Selecting a crystal with a set lattice parameter c from crystals of space group Cm that contain phosphorus

Among 8 crystals of space group Cm that contain phosphorus, the workflow seeks one with a lattice parameter c within 0.0400 Å of 6.8523 Å, calculating the lattice parameter c with r2SCAN+D3(BJ) in GPAW for one candidate at a time.

Candidates and their known mean atomic mass:

| candidate | mean atomic mass (u) |
|---|---|
| AlB3P4 | 22.91 |
| AlGa3P4 | 45.01 |
| Al4SbAs2P | 51.31 |
| Al4As3P | 45.46 |
| AlIn3P4 | 61.92 |
| AlGa3As2P2 | 55.99 |
| B2PN | 16.65 |
| Ga4As3P | 66.83 |

For crystals of space group Cm that contain phosphorus, the lattice parameter c is mostly larger where the mean atomic mass is higher, according to earlier results. The next candidate is chosen on this basis.

The search starts with Al4SbAs2P, whose lattice parameter c comes out as 7.0149 Å. Since the value is too high, the next candidate is Al4As3P, whose mean atomic mass is lower (45.46 u). Result: 6.8662 Å. The search stops here, since this crystal matches 6.8523 Å.